**Search among crystals that contain aluminium for a target band gap**

Candidates: 13 crystals that contain aluminium. Wanted: a band gap of 1.1 eV, allowing 0.1 eV. Each is calculated in turn with r2SCAN+D3(BJ) in GPAW. All crystal structures had first been relaxed with r2SCAN.

Known mean atomic mass for all candidates:

| candidate | mean atomic mass (u) |
|---|---|
| AlSb (P4_2/mnm) | 74.37 |
| AlGa2As2P (Imm2) | 57.87 |
| Al2TeSeS (Cc) | 58.52 |
| Al2Pb (antifluorite) | 87.05 |
| Mg3Zn3Al4N8 (C2) | 27.17 |
| Al2InAsP2 (Cm) | 50.94 |
| Al2InBi2As (Cm) | 110.28 |
| Al2InAsP2 (I-4m2) | 50.94 |
| AlAuSe2 (I-42d) | 95.47 |
| AlGaAg2S4 (I-4) | 55.09 |
| AlSb (wurtzite) | 74.37 |
| Al2CdSe4 (I-4) | 68.89 |
| Al2GaIn2Sb5 (Cm) | 96.21 |

For crystals that contain aluminium, a higher mean atomic mass has mostly gone with a smaller band gap in earlier results. This guides the choice here. The first crystal calculated is Al2InBi2As, giving 0.0 eV. That is below the target. Moved to a lower mean atomic mass with AlSb (P4_2/mnm), at 74.37 u. Result: 1.1 eV. Match found: this is the crystal that was looked for. Search closed.